We want the shortest interatomic distance of MnSi (P2_13) at 2.285 Å, within 0.001 Å, and need the pressure that gets us there. Method: PBE, program: the unnamed code. The available settings are limited to -2, -1, 0, 0.9, 2.1, 4.5, 22.5 and 30 GPa, and the answer must be sought among these.

Run 1 at 0 GPa gives 2.279 Å. With the value too low and knowing that pressure usually brings the atoms closer together, we step over to -1 GPa. That run gives 2.282 Å.

The linear estimate says about -2.00 GPa. We ran the nearest available setting, -2 GPa, and got 2.285 Å. That matches 2.285 Å within the tolerance. Search finished.